# Picking a crystal by its volume per atom among crystals that contain sodium

The task: find, among 11 crystals that contain sodium, a crystal whose volume per atom is 14.479 Å³ within 0.600 Å³. We run optB88-vdW in CP2K 2026.2, one candidate at a time.

This table gives the known mean atomic mass for every candidate.

```
candidate	structure	mean atomic mass (u)
K3NaS2O8	P-3m1	24
K2NaInF6	Fm-3m	33
Na4Cl3F	Pm-3m	27
NaScI2N2	P4/mbm	58
NaCl	rock salt	29
Na2Cd3Se4	P-43m	78
NaIO4	I4_1/a	36
NaS	P6_3/mmc	28
NaLiBrCl	R3m	36
NaBi	P4/mmm	116
Na2YAuCl6	Fm-3m	54
```

In earlier results for crystals that contain sodium, the volume per atom was mostly larger where the mean atomic mass was higher. This tells us which candidate to try next.

The first calculation, for Na4Cl3F, gives a volume per atom of 20.383 Å³.

Too high. We move to a lower mean atomic mass and take K3NaS2O8, with 24 u, which gives 14.471 Å³.

The search stops with this crystal, since it is the one we were looking for.